Sought: the biaxial strain in the (001) plane at which GePbSeS (Pm) has a density of 6.71 g/cm³, within 0.02 g/cm³. Calculations with rev-vdW-DF2 in VASP. Of all settings, only -2.4, -1.2, 0, +1.2 and +2.4 % can be used for runs.

Run 1 at 0 %: 6.45 g/cm³. As stretching a crystal usually lowers its density, a value that is too low points to -1.2 %. That run gives 6.57 g/cm³. By a straight line through the last two runs, the target lies at about -2.6 %. Run at -2.4 %, the nearest available: 6.70 g/cm³. The search is complete after three runs, as this result lies within tolerance.